## Setting the mean nearest-neighbour distance of Fe4Te3S (I4mm) by adjustment of pressure

The task is to determine the pressure at which the mean nearest-neighbour distance of Fe4Te3S (I4mm) reaches 2.348 Å, within 0.002 Å. This is addressed by calculations with PBE+D3(BJ) in VASP. Only the following settings can be evaluated: 0, 3, 6 and 12 GPa.

The starting point is 0 GPa. The result there is 2.366 Å.

With the result too high, the next setting is chosen on the side indicated by physics: pressure usually brings the atoms closer together. The run at 3 GPa returns 2.357 Å.

The linear estimate based on the last two runs is approximately 6.0 GPa. The closest setting that can be used is 6 GPa, and it yields 2.348 Å.

This is within the tolerance of the target, and the search ends.